Using HSE06@PBE in GPAW 26.7.0, I calculate the band gap of one candidate at a time until one of 11 crystals of space group P3m1 reaches 2.52 eV, within 0.08 eV. Before these calculations, I relaxed the crystal structures with PBEsol. The following list shows the mean atomic mass of all candidates, which is available before the search begins.

| candidate | mean atomic mass (u) |
|---|---|
| Hf2Cd3SnO9 | 63.8 |
| Zn4SiGeO8 | 35.0 |
| ZnS | 48.7 |
| Cd4Pb2SeS5 | 91.9 |
| Al8AsP7 | 31.7 |
| AlGaIn6N8 | 56.1 |
| NaAgCl2 | 50.4 |
| Mg2HgS3 | 57.6 |
| MgCd2O3 | 49.5 |
| YAlGa2N4 | 38.9 |
| Zn2PI | 72.2 |

Among crystals of space group P3m1, a higher mean atomic mass mostly goes with a smaller band gap, as earlier results show. This tells me which candidate to try. For Mg2HgS3, the first crystal I calculate, the result is 2.10 eV. That is too low, so I turn to a crystal with a lower mean atomic mass: MgCd2O3, whose mean atomic mass is 49.5 u. It gives 1.58 eV. For MgCd2O3 the result went against the rule of thumb and away from the target. This tells me that more than the mean atomic mass matters, and I go on with the search. To bring the value up, I go to a crystal with a lower mean atomic mass: Al8AsP7 (31.7 u). It gives 2.54 eV. That matches the target of 2.52 eV, and I stop after three runs.